**AlGa5P2N4 (Cm) and the biaxial strain in the (001) plane needed for a target volume per atom**

To find where the volume per atom of AlGa5P2N4 (Cm) comes to 13.857 Å³, within 0.030 Å³, we vary the biaxial strain in the (001) plane and calculate each setting with MACE-MPA-0 in MACE 0.3.16. Only the settings -2, -1, 0, +1 and +2 % are available for calculation.

We start at -1 % and obtain 14.038 Å³. The value so far is too high. Since stretching a crystal usually gives it more volume, the next run moves to -2 %, which gives 13.874 Å³. That is within the tolerance, so the search stops here.